Finding the biaxial strain in the (0001) plane that gives Ge2Bi2Te5 (P-3m1) a chosen density

This page records a search for the biaxial strain in the (0001) plane at which the density of Ge2Bi2Te5 (P-3m1) comes to 7.183 g/cm³, with a tolerance of 0.005 g/cm³. All runs use rev-vdW-DF2 in Quantum ESPRESSO. The runs are restricted to -1.5, -1, -0.5 and 0 %. No other settings can be used.

We start at 0 %, which gives 7.110 g/cm³. The value so far is too low. Since stretching a crystal usually lowers its density, the next run moves to -1 %, which gives 7.185 g/cm³.

That is within the tolerance, and the search is complete. By interpolation between the runs, exactly 7.183 g/cm³ would fall at about -0.973 %.